For HfSnO4 (Cmmm), the biaxial strain in the (001) plane is varied until the band gap reaches 1.933 eV within 0.010 eV. Each run is a PBEsol calculation in CP2K 2026.2. No values are stored for settings other than 0, +1, +2 and +3 %.

First, at 0 %: 2.102 eV. A first run at the edge of the range gave a value that was too high. Because settings remain on one side only, +1 % is tried next. It gives 2.018 eV. Following a straight line through the last two points, the target should be reached near +2.0 %. At +2 %, the closest available setting, the result is 1.933 eV. Since this lies within the tolerance of the target, no further runs are needed.